Selecting from films with (11-20) faces by surface energy

The question is which of 9 films with (11-20) faces reaches a surface energy of 2.75 J/m², with a tolerance of 0.10 J/m². r2SCAN calculations in VASP 6.6.1 test one candidate at a time.

Earlier calculations give the mean nearest-neighbour distance of each candidate, as listed below.

```
candidate          crystal structure    film  mean nearest-neighbour distance (Å)
Mg3HgSe2S2(11-20)               P3m1  10.4 Å                                 2.47
MgZnTe2(11-20)                   R3m   8.8 Å                                 2.65
RbYS2(11-20)                    R-3m   4.1 Å                                 2.79
MgHgSe2(11-20)                   R3m  10.7 Å                                 2.56
ZrHf2CN(11-20)                   R3m   9.7 Å                                 2.15
Nb2C(11-20)                CdI2 type   4.7 Å                                 2.09
HfTaN2(11-20)                  P-6m2   4.5 Å                                 2.04
TiNbC2(11-20)                   R-3m   6.2 Å                                 2.07
Zr2HfS6(11-20)                 P-3m1   9.4 Å                                 2.49
```

Earlier results for films with (11-20) faces link mean nearest-neighbour distance and surface energy: where the mean nearest-neighbour distance is larger, the surface energy is mostly lower. This rule guides the search. First up is MgZnTe2(11-20), with a result of 0.33 J/m². Too low, so the search moves to a smaller mean nearest-neighbour distance. ZrHf2CN(11-20), at 2.15 Å, gives 2.70 J/m². Its result matches the target of 2.75 J/m² within the tolerance, and the search stops after two runs.